The search covers 11 crystals of space group P-4 that contain oxygen, with a band gap of 2.85 eV, within 0.10 eV, as the aim. One candidate at a time is calculated with PBEsol in GPAW. The table below lists the formation energy of every candidate, taken from earlier calculations.

| candidate | formation energy (eV/atom) |
|---|---|
| TaNb2PO10 | -2.554 |
| TaNb2BiO10 | -2.150 |
| SrCa3Hf2Sn2O12 | -2.841 |
| TaNb2AsO10 | -2.310 |
| Ti3SnO8 | -2.566 |
| MgZn8SnO10 | -1.512 |
| Si6GeCO16 | -2.383 |
| La2Y2ScAl3O12 | -3.395 |
| TaNb2VO10 | -2.605 |
| V2WMoO10 | -2.155 |
| Sr3CaHf2Sn2O12 | -2.865 |

The choice is guided by earlier results for crystals of space group P-4 that contain oxygen, in which the band gap is mostly smaller where the formation energy is higher. The calculation for La2Y2ScAl3O12, taken first, yields 3.49 eV. Since the result lies above the target, the next candidate should have a higher formation energy. The choice is Sr3CaHf2Sn2O12 (-2.865 eV/atom), giving 4.13 eV. For Sr3CaHf2Sn2O12, the result departs from the target despite the rule of thumb. The formation energy is evidently not the only factor, and the search proceeds. Since the result is too high, TaNb2PO10 is taken next, with its higher formation energy of -2.554 eV/atom. It gives 2.83 eV. This crystal matches the target, and the search ends here.